The aim is to find the biaxial strain in the (001) plane that brings the maximum atomic spin moment of Fe5SiB2 (I4/mcm) to 2.00 μB within 0.01 μB, using PBE calculations performed in VASP. The available runs are restricted to the settings -2.4, -1.6, -0.8 and 0 %.

A first calculation at 0 % gives 2.08 μB. Because the initial run was made at the extreme setting and its value was too high, the search could continue in one direction only. At −1.6 % the value is 2.00 μB. This lies within the tolerance, and the search is complete after two runs.